## Determination of the biaxial strain in the (100) plane at which TiSnPb2O6 (Pmm2) attains a specified mean nearest-neighbour distance

At which biaxial strain in the (100) plane does the mean nearest-neighbour distance of TiSnPb2O6 (Pmm2) come to 2.0690 Å, to within 0.0004 Å? This is answered here by PBE calculations using VASP. Runs are limited to the following settings: -1.5, -0.75, 0, +0.75 and +1.5 %.

A first calculation is made at +0.75 %, with the result 2.0670 Å.

So far the value is too low. It is known that stretching a crystal usually moves its atoms apart, and the search is therefore moved to +1.5 %, where 2.0688 Å results. Agreement with the target within the tolerance is reached, and the search is closed, two runs having been made.